**Screening crystals of four elements by shear modulus**

Calculations with PBEsol in VASP are used to find which of 12 crystals of four elements reaches a shear modulus of 55.96 GPa, within 4.00 GPa. We go through the candidates one by one.

Earlier calculations provide a useful starting point. The table lists the formation energy of every candidate.

\begin{tabular}{lrr}
\hline
candidate & structure & formation energy (eV/atom) \\
\hline
MgZnPI & P3m1 & -0.45 \\
In4AsPN2 & P-42m & 0.06 \\
Ti4PdPt3Sn4 & P-43m & -0.80 \\
AlGaInSb3 & Cm & -0.09 \\
Mg3ZnCd2Te6 & Cm & -0.60 \\
Na2NbVO6 & Fm-3m & -2.41 \\
Rb2K2ZnP2 & R3m & -0.36 \\
YScIn2N4 & R3m & -0.90 \\
Mg6TeSe3S2 & P3m1 & -1.19 \\
ScAl2GaN4 & R-3m & -1.21 \\
Ba2ZnMoO6 & Fm-3m & -2.48 \\
Zn2CdHgTe4 & P-42m & -0.32 \\
\hline
\end{tabular}

We can make use of earlier results for crystals of four elements. In those, the formation energy and the shear modulus mostly move in opposite directions, so a higher formation energy points to a lower shear modulus.

We start the search with MgZnPI and obtain 11.25 GPa. The result falls short of the target. So we look for a lower formation energy and take ScAl2GaN4, with -1.21 eV/atom. Its result is 168.59 GPa. Following the straight line through the last two results leads to a formation energy near -0.67 eV/atom. The best match left is Mg3ZnCd2Te6, at -0.60 eV/atom. Its value is 13.90 GPa. The last two results define a straight line. It reaches the target at a formation energy of roughly -0.77 eV/atom, so we take Ti4PdPt3Sn4, with -0.80 eV/atom. The result is 58.72 GPa. This is within the tolerance of the target, so this crystal is the one we were looking for.